Which of these 13 crystals of four elements has an elastic constant C44 of 16 GPa, within 4 GPa? To find out, I calculate the elastic constant C44 for one candidate at a time with PET-OMAD-S in UPET.

From earlier calculations, the mean nearest-neighbour distance of each candidate is already known. Here they are:

| candidate | mean nearest-neighbour distance (Å) |
|---|---|
| GaAuPdSb (P3m1) | 2.663 |
| CuRh2N2Cl2 (R3m) | 2.058 |
| Hg5Te2Se2S (R3m) | 2.666 |
| Mg2ZnCd2Te5 (R3m) | 2.744 |
| ZnPtTeSe (P4/mmm) | 2.678 |
| Al2InAsP2 (P3m1) | 2.428 |
| B5As2P2N (R3m) | 1.868 |
| TiCu2HgTe4 (I-42m) | 2.602 |
| AlCuAgPt (P4/mmm) | 2.642 |
| NbAl7Rh3W (P312) | 2.665 |
| Hf2TiNb2N5 (I4mm) | 2.161 |
| Na2CdSnTe4 (I-42m) | 2.955 |
| Mg2HgTe2Se (I-4m2) | 2.698 |

For crystals of four elements, earlier results suggest that the mean nearest-neighbour distance and the elastic constant C44 mostly move in opposite directions: a larger mean nearest-neighbour distance tends to mean a lower elastic constant C44. I chose the candidates with this in mind.

I started with Hf2TiNb2N5, which gave 104 GPa. The value is too high, so the next choice was Na2CdSnTe4, whose mean nearest-neighbour distance is larger at 2.955 Å. It came out at 10 GPa. The value is too low, so the next choice was Mg2ZnCd2Te5, whose mean nearest-neighbour distance is smaller at 2.744 Å. It came out at 11 GPa. Since the result is below the target, I moved to a smaller mean nearest-neighbour distance and took Mg2HgTe2Se (2.698 Å), which gave 17 GPa. That matches the target of 16 GPa within the tolerance, so this is the crystal I was looking for. It took four runs to find it.